We look for the biaxial strain in the (10-10) plane that brings the density of MgCdSeS (P3m1) to 3.915 g/cm³, to within 0.005 g/cm³, calculating with SevenNet-l3i5 in SevenNet. Only the settings -2.4, -1.6, -0.8 and 0 % were available for the calculations.

Our first run is at 0 %, and it comes out at 3.884 g/cm³. The value so far is too low. Since stretching a crystal usually lowers its density, the next setting should lie on the side that corrects this, so we try -0.8 %, which gives 3.916 g/cm³. Since the result now agrees with the target within the tolerance, no further runs are needed. If we interpolate between the runs, a value of exactly 3.915 g/cm³ would lie near -0.775 %.